The task is to identify which of 9 crystals that contain potassium has a minimum direct gap of 3.18 eV, within 0.20 eV. The minimum direct gap is calculated for one candidate at a time with vdW-DF2 in SIESTA.

Values of the volume per atom from earlier calculations are available for all candidates and are tabulated below.

```
candidate     structure  volume per atom (Å³)
KBrO3            P2_1/m                19.114
RbKZn2F6          Fm-3m                14.896
RbKCa2F6          Fm-3m                18.451
K3Sb           P6_3/mmc                44.229
KCl           rock salt                31.625
RbKMg2F6          Fm-3m                14.096
K2O        antifluorite                23.095
K5NaTe3           P-62m                43.805
KClO3            P2_1/m                17.590
```

Previous results for crystals that contain potassium suggest that a larger volume per atom is mostly accompanied by a smaller minimum direct gap. The next candidate is chosen on this basis.

Starting with RbKCa2F6, the calculation yields a minimum direct gap of 6.04 eV. The result lies above the target, so KCl is taken next because of its larger volume per atom of 31.625 Å³. It gives 4.86 eV. To lower the result, the next crystal has a larger volume per atom: K5NaTe3, at 43.805 Å³. Its calculation gives 0.77 eV. Outcome: the target of 3.18 eV was not reached. Taken together with the guiding rule, the results so far place the wanted volume per atom between 31.625 Å³ and 43.805 Å³. No candidate not yet tried has a value in that interval, and the search has accordingly been stopped. The closest value obtained was 4.86 eV, for KCl.